We have 13 crystals that contain silicon, and we want the one whose volume per atom comes to 15.542 Å³, give or take 0.700 Å³. Each candidate gets its own PET-OMAD-S calculation in UPET.

For every candidate we already know the mean atomic mass, listed below.

```
candidate     structure  mean atomic mass (u)
ZrTi2VSi4          Pmmm                    44
WSi2GeO8             Pm                    37
HfSi3O8              C2                    33
SiGeO4          P-42_1m                    27
WSiC2            P6_3mc                    59
RuMoSi     half-Heusler                    75
TiNiSi     half-Heusler                    45
La3SiI5             P-1                   120
ZrWSi              Ima2                   101
SiGeSn             Pmm2                    73
MgGa2SiN4         I-42m                    31
SiPbP2            I-42d                    74
GaMoSi           P3_212                    65
```

Earlier results give a useful rule for crystals that contain silicon: where the mean atomic mass is higher, the volume per atom is mostly larger as well. We let this guide the choice.

We start with ZrWSi, and its volume per atom comes out as 16.321 Å³. Too high. RuMoSi, whose mean atomic mass is 75 u, is lower in mean atomic mass and gives 15.848 Å³. This one works: RuMoSi gives 15.848 Å³. That makes two runs altogether.